Finding the biaxial strain in the (0001) plane at which Y2C (R-3m) reaches a target basal-plane Drude plasma energy

The goal is a basal-plane Drude plasma energy of 3.24 eV for Y2C (R-3m), within 0.03 eV, by adjusting the biaxial strain in the (0001) plane. The runs below were done with PBEsol in the unnamed code. The set of settings is fixed at -3, -2, -1 and 0 %, and runs outside that set are not possible.

Starting at 0 %, the calculation gives 2.88 eV. The first run used a setting at one end of the range, and its value came out too low. That leaves only the settings on one side, so the next run uses -1 %. It gives 3.02 eV.

The linear estimate from the last two runs is about -2.6 %. The nearest setting I can use is -3 %, and it gives 3.29 eV. Going between -3 % and -1 %, where the target must lie, the run at -2 % gives 3.15 eV. The search ends without a match. Settings -3 % and -2 % are neighbours, and their results bracket 3.24 eV, yet both fall outside the tolerance. Of the two, -3 % comes closest at 3.29 eV. Interpolating linearly between them puts the target at roughly -2.6 %.